I look for the pressure at which the entropy at 298 K of TiRu (CsCl type) comes to 25.75 J/(K·mol of atoms), within 0.07 J/(K·mol of atoms), using PBEsol in Quantum ESPRESSO 7.5. I could only run the calculations at 0, 3, 6 and 9 GPa.

The first run, at 0 GPa, gives 26.24 J/(K·mol of atoms). At the extreme setting used first, the computed value is too high. The remaining settings lie on a single side, and 3 GPa is taken next. It gives 25.76 J/(K·mol of atoms). With this, the search is done. The result is within the tolerance, and it took two runs.